### The band gap of Sc3AlN4 (Pm) as a function of biaxial strain in the (010) plane

At which biaxial strain in the (010) plane does the band gap of Sc3AlN4 (Pm) reach 2.10 eV, within 0.01 eV? We answer this with HSE06 calculations in VASP. These calculations start from structures relaxed with PBE. Only the settings -3, -2, -1 and 0 % are available for runs.

The first run, at 0 %, gives 2.16 eV.

The first result, taken at an end of the range, was too high. This leaves only one direction open. Running with -1 % gives 2.09 eV. The result lies within the tolerance, and the target of 2.10 eV is met after two runs.